We seek the biaxial strain in the (010) plane at which FeNi6Pt (Pmm2) has a density of 10.70 g/cm³, to within 0.02 g/cm³, and we use MACE-MPA-0 in MACE 0.3.16 to find it. The setting must come from the list -1, 0, +1 and +2 %, as these are the only values at which a run is possible.

We begin at +2 % and obtain 10.43 g/cm³. The value so far is too low. Since stretching a crystal usually lowers its density, the next run moves to +1 %, which gives 10.56 g/cm³. The last two runs, joined by a straight line, point to roughly −0.1 %. We choose 0 %, the nearest available setting, and find 10.69 g/cm³. With this value inside the tolerance, the search stops. It takes three runs in all.